To find the strain along [100] under uniaxial stress at which TaCoIrRu (Pmmm) has a uniaxial stress of 3.9 GPa (within 0.4 GPa), I ran r2SCAN calculations in VASP. Calculations can only be done at -1.6, -0.8, +0.8 and +1.6 %.

The first run is at −0.8 % and gives −1.9 GPa. So far the value is too low. The next setting follows from the fact that more stretching needs more tensile stress, which points to +1.6 %. Its result is 3.8 GPa. The value is acceptably close to 3.9 GPa, so no further runs are needed.